For LiInSe2 (Pna2_1), the aim is to locate the thickness of a film with (010) faces at which the electron affinity equals 4.35 eV within 0.02 eV. The runs below were done with PBE in CP2K 2026.2. Calculations for this entry are available only at 4.3, 8.6, 12.8 and 17.1 Å.

The first run, at 17.1 Å, gives 4.41 eV. Too high at the extreme setting, so the next run moves inward. At 12.8 Å the result is 4.36 eV. The value is close enough to the target of 4.35 eV, which ends the search after two runs.